The task is to find the share of Ni replaced by Ti at which the mean nearest-neighbour distance of Al3NiPt (P3m1) reaches 2.468 Å, within 0.005 Å. This is answered by calculations with PBEsol in VASP. Runs are possible at 0, 33.3, 66.7 and 100 %, and at no intermediate or other setting.

At 33.3 %, the first calculation yields 2.487 Å.

As the value exceeds the target and one point gives no direction, a second calculation is carried out at 0 %. It yields 2.469 Å. This is within the tolerance, and the search ends here.